The question for this entry: at which strain along [100] under uniaxial stress does the volume per atom of CoPt3Si3Ge (Pm) reach 14.80 Å³, within 0.01 Å³? We answer it with PET-OMat-S calculations in UPET. Only -1.5, -0.75, 0, +0.75 and +1.5 % are available as settings for a run.

The first run, at 0 %, gives 14.75 Å³.

The value so far is too low. Since stretching a crystal usually gives it more volume, the next setting to try is +1.5 %, which gives 14.80 Å³.

That is close enough to 14.80 Å³ to count, so the search ends after two runs.